### Data for crystals that contain fluorine: locating a given band gap

Calculations with r2SCAN in the unnamed plane-wave code are used to find, among 11 crystals that contain fluorine, one whose band gap is 6.97 eV within 0.40 eV. Candidates are taken one at a time.

Earlier calculations provide the volume per atom of every candidate, as listed in the following table.

| candidate | volume per atom (Å³) |
|---|---|
| KZnF3 (cubic perovskite) | 13.25 |
| TlPbF3 (cubic perovskite) | 21.81 |
| Rb2NaCrF6 (Fm-3m) | 14.79 |
| BaF2 (fluorite) | 19.81 |
| Rb2InAgF6 (Fm-3m) | 17.72 |
| NaF (NiAs type) | 12.17 |
| LiF (CsCl type) | 7.97 |
| H3F2 (P1) | 11.52 |
| Sc2F (P4_2/nmc) | 19.63 |
| Rb2KAsF6 (Fm-3m) | 18.74 |
| Yb2F (I4/mmm) | 22.56 |

Earlier results for crystals that contain fluorine show that those with a larger volume per atom mostly have a smaller band gap. This trend, which holds for crystals that contain fluorine, guides the choice of candidates. For TlPbF3, the first candidate, the band gap comes out at 1.85 eV. Too low, so the search moves to a smaller volume per atom. KZnF3, at 13.25 Å³, yields 4.62 eV. Since the result falls short of the target, H3F2 is chosen next for its smaller volume per atom of 11.52 Å³. Its value is 9.41 eV. Joining the last two results by a straight line gives a volume per atom of about 12.40 Å³ for the target. NaF, with 12.17 Å³, is the closest of those remaining and gives 7.18 eV. This crystal matches the target within the tolerance and is the one sought.